To find the strain along [110] under uniaxial stress at which Hg2Pt (P4/mmm) has a transverse strain of −0.667 % (within 0.100 %), I ran a series of PET-MAD-S 1.6 calculations with UPET. Runs are only possible at -3, -1.5, +1.5 and +3 %, so the answer has to come from one of those settings.

The first run, at −1.5 %, gives 0.615 %. The value so far is too high, and since a crystal that is stretched in one direction usually shrinks across it, the next setting to try is +3 %, which gives −1.240 %. A straight line through the last two runs reaches the target at about +1.6 %. The nearest available setting is +1.5 %, which gives −0.632 %. That is within the tolerance of the target, so the search stops here.

To keep track of everything, I have put all the runs in one table, in the order they were done.

| strain (%) | transverse strain (%) |
|---|---|
| −1.5 | 0.615 |
| 3 | −1.240 |
| 1.5 | −0.632 |